The question addressed here is which of 12 crystals that contain lead reaches a band gap of 1.36 eV, allowing a deviation of 0.10 eV. Candidates were calculated singly with vdW-DF in SIESTA 5.4.2. Structural relaxation was carried out beforehand with PBE, and the resulting structures were used without further change.

The mean atomic mass is available for all candidates and is tabulated here.

```
candidate    structure  mean atomic mass (u)
LaPb3       Cu3Au type                 190.1
SnPb4SeS4         I4mm                 115.5
ScTaPb2O6         Amm2                  73.6
LaSn2Pb         P4/mmm                 145.9
LaTaPb2O6         Amm2                  83.0
PbSbAsO6          P312                  55.5
ZrNb2Pb3O9        Pmm2                  69.5
PbZrO3            Amm2                  69.3
Sr2ZrPbO6         Amm2                  57.0
TaPb2SbO6         Amm2                  81.3
GePb3C2           P3m1                 119.7
TaPb2BiO6         Amm2                  90.0
```

Earlier results for crystals that contain lead show that those with a higher mean atomic mass mostly have a smaller band gap. This tendency guides the choice of the next candidate.

1. The search begins with LaPb3, which gives 0.00 eV.
2. The value lies below the target. GePb3C2, whose mean atomic mass is lower at 119.7 u, is therefore calculated next and gives 0.00 eV.
3. The next candidate is ScTaPb2O6, selected for its lower mean atomic mass of 73.6 u, since the previous value was too low. Its result is 3.04 eV.
4. Linear estimate from the last two points: target at a mean atomic mass of about 99.1 u. Closest remaining candidate: TaPb2BiO6, at 90.0 u. Result: 1.95 eV.
5. The next candidate is SnPb4SeS4, selected for its higher mean atomic mass of 115.5 u, since the previous value was too high. Its result is 0.55 eV.

The search ends here without a match. Going by the results so far and the rule that guided the search, the wanted crystal should have a mean atomic mass between 90.0 u and 115.5 u, but none of the untried candidates falls in that range. The closest result was that of TaPb2BiO6, at 1.95 eV.